A target maximum zone-centre phonon frequency without LO shift among crystals of space group Pmm2

This search goes through 11 crystals of space group Pmm2 for a maximum zone-centre phonon frequency without LO shift of 628 cm⁻¹, within 20 cm⁻¹. PET-OMAD-S calculations in UPET treat one candidate at a time.

From earlier calculations, the mean nearest-neighbour distance is known for every candidate:

```json
[
  {"candidate": "In3Ag3Sn2", "mean nearest-neighbour distance (Å)": 2.88},
  {"candidate": "Si5Ge6Pb", "mean nearest-neighbour distance (Å)": 2.42},
  {"candidate": "AlGaIn2Sb4", "mean nearest-neighbour distance (Å)": 2.71},
  {"candidate": "Zn6GeSn", "mean nearest-neighbour distance (Å)": 2.64},
  {"candidate": "Ta3VW2N6", "mean nearest-neighbour distance (Å)": 2.16},
  {"candidate": "Al2Cd3Pt3", "mean nearest-neighbour distance (Å)": 2.78},
  {"candidate": "ZrSi3Ge4", "mean nearest-neighbour distance (Å)": 2.43},
  {"candidate": "MgHgTeSe", "mean nearest-neighbour distance (Å)": 2.66},
  {"candidate": "Si7C", "mean nearest-neighbour distance (Å)": 2.13},
  {"candidate": "Ta2W2Si3Ge", "mean nearest-neighbour distance (Å)": 2.55},
  {"candidate": "Si7Sn", "mean nearest-neighbour distance (Å)": 2.38}
]
```

For crystals of space group Pmm2, earlier results link a larger mean nearest-neighbour distance to a lower maximum zone-centre phonon frequency without LO shift in most cases, which helps pick the next candidate.

The search starts with Zn6GeSn, which gives 203 cm⁻¹. The last result is too low. A smaller mean nearest-neighbour distance points to Ta3VW2N6 (2.16 Å), which gives 634 cm⁻¹. The search ends at Ta3VW2N6: 634 cm⁻¹, after two runs.